Which value of the share of Mg replaced by Zn brings Mg4SiSnO8 (F-43m) to the wanted Debye temperature

My goal was a Debye temperature of 535 K for Mg4SiSnO8 (F-43m), within 8 K, by adjusting the share of Mg replaced by Zn. I did the calculations in the unnamed plane-wave code at the PBEsol level. Runs are possible only at 25, 50, 75 and 100 %.

I began with 25 %, which gave 591 K. The value from my first run was too high, and that run had used the last setting available in that direction. That left one side only, so I tried 75 % and got 477 K. A linear estimate from the two latest runs gives about 50 %. The nearest available setting is 50 %, and there the result was 530 K. That falls within the tolerance, so I did not need further runs. It took three runs in all.